I am searching for the biaxial strain in the (0001) plane that brings the density of W3MoSe8 (P-6m2) to 9.400 g/cm³, within 0.030 g/cm³. Each run is a GFN1-xTB calculation in tblite. For this, I am restricted to runs at -3, -2, -1 and 0 %.

First setting tried: 0 %. Result: 9.297 g/cm³. So far the result is too low. I know that stretching a crystal usually lowers its density, so the next setting to try was -2 %. It gave 9.627 g/cm³. The linear estimate from the last two runs is about -0.6 %. I used -1 %, the closest setting, and got 9.460 g/cm³. No setting hits the target. -1 % and 0 % are neighbours, and 9.400 g/cm³ lies between their results, but neither is within tolerance. The closest is -1 % with 9.460 g/cm³. A straight line between the two reaches 9.400 g/cm³ at about -0.6 %.